### Selecting from crystals of space group P2/c on the basis of volume per atom

To find which of 10 crystals of space group P2/c reaches a volume per atom of 12.76 Å³ within 0.20 Å³, calculations with MACE-MPA-0 in MACE are made candidate by candidate. The following table gives the known mean atomic mass of each candidate.

| candidate | mean atomic mass (u) |
|---|---|
| ScNbO4 | 33.6 |
| NbGaO4 | 37.8 |
| YNbO4 | 41.0 |
| ZnOsO4 | 53.3 |
| LiAuTe4 | 119.1 |
| NbGeO4 | 38.3 |
| LaNbO4 | 49.3 |
| ZrHfO4 | 55.6 |
| HfNiSi4 | 58.3 |
| Co2CuPtO4 | 55.1 |

Earlier results for crystals of space group P2/c show that those with a higher mean atomic mass mostly have a larger volume per atom, which guides the choice among these candidates. To begin with, ScNbO4 is calculated and yields 12.06 Å³. Since the result is too low, the next candidate has a higher mean atomic mass. This is NbGeO4, at 38.3 u, and it gives 11.01 Å³. Contrary to the rule of thumb, NbGeO4 moved the result away from the target. The mean atomic mass therefore does not decide everything, and the search continues. Next, because the value is too low, comes LaNbO4, whose mean atomic mass of 49.3 u is higher. Its result is 14.14 Å³. Linear estimation from the last two results suggests a mean atomic mass of about 44.5 u. Nearest among those left is YNbO4, with 41.0 u, which gives 12.73 Å³. Since this is within the tolerance of the target value, this crystal is the one that was looked for, found after four runs.